The question here is at which pressure the lattice parameter a of TaAgW3 (Cm) reaches 13.233 Å, within 0.007 Å, and we answer it with r2SCAN calculations in VASP. Now, runs can be done at 0, 2.5, 5 and 7.5 GPa, but not at any other setting.

Our opening run at 5 GPa yields 13.271 Å. What we have so far is too high. Physics helps here: pressure usually shortens the lattice parameters. Following that, the next setting is 7.5 GPa, and it gives 13.230 Å. That is within the tolerance of the target, so the search stops here. Between the runs, an interpolation puts the exact value of 13.233 Å at about 7.32 GPa.